At which biaxial strain in the (0001) plane does the density of CuScO2 (P6_3/mmc) come to 4.79 g/cm³, within 0.02 g/cm³? I settle this with PBEsol calculations in VASP. The protocol allows runs at -3, -2, -1 and 0 % and at no other settings.

At −3 %, the first calculation yields 4.84 g/cm³. So far the value is too high. It is known that stretching a crystal usually lowers its density. I therefore choose −2 % as the next setting and obtain 4.76 g/cm³. Result of the search: no setting qualifies. The target of 4.79 g/cm³ sits between the values from −3 % and −2 %, two neighbouring settings, and both miss the tolerance. The best I have is −2 %, at 4.76 g/cm³. A straight line through both results crosses 4.79 g/cm³ at about −2.4 %.